To find where the density of LiCoO2 (R-3m) equals 5.28 g/cm³ within 0.01 g/cm³, we vary the biaxial strain in the (10-10) plane and calculate each setting with PET-OMAD-S+D3(BJ) in UPET 0.3.1. We compute this quantity only at -3, -2, -1 and 0 %.

A first calculation at -3 % gives 5.53 g/cm³. The value so far is too high. Since stretching a crystal usually lowers its density, the next run uses -2 %, which gives 5.45 g/cm³. The straight line through the two most recent points crosses the target at roughly +0.1 %. Running at 0 %, as close as the settings allow, gives 5.28 g/cm³. This run satisfies the tolerance and completes the search.